We seek, among 14 crystals of three elements, a crystal whose formation energy equals -0.87 eV/atom to within 0.10 eV/atom, calculating the formation energy of each candidate in turn with MACE using MACE-MPA-0. The mean nearest-neighbour distance of each candidate is known from earlier calculations and is listed in the following table.

| candidate | mean nearest-neighbour distance (Å) |
|---|---|
| Fe2PtPb (F-43m) | 2.768 |
| RbOs2Se6 (Fd-3m) | 2.614 |
| TiNbP2 (Imm2) | 2.492 |
| Li2LaCd (Heusler) | 3.124 |
| Ga3InN4 (P-6m2) | 2.042 |
| Eu3Sb5O12 (I-43m) | 2.053 |
| ScTiO3 (R3c) | 2.026 |
| PdPbO2 (Imma) | 2.147 |
| TiSiO4 (R-3m) | 1.698 |
| Nb4VN5 (I4/mmm) | 2.139 |
| LiAg3O2 (Pn-3m) | 2.445 |
| TiNbMo2 (Imm2) | 2.715 |
| SrGeN2 (P4/nmm) | 2.059 |
| GaHO2 (Pnnm) | 1.412 |

Among crystals of three elements, earlier results indicate that a larger mean nearest-neighbour distance mostly goes together with a higher formation energy, which served as a guide in selecting the next candidate.

Calculated first, LiAg3O2 has a formation energy of -0.34 eV/atom. Because the last value is too high, PdPbO2 is chosen next for its smaller mean nearest-neighbour distance of 2.147 Å, yielding -0.93 eV/atom. This value matches the target of -0.87 eV/atom within the tolerance, so this crystal is the one sought.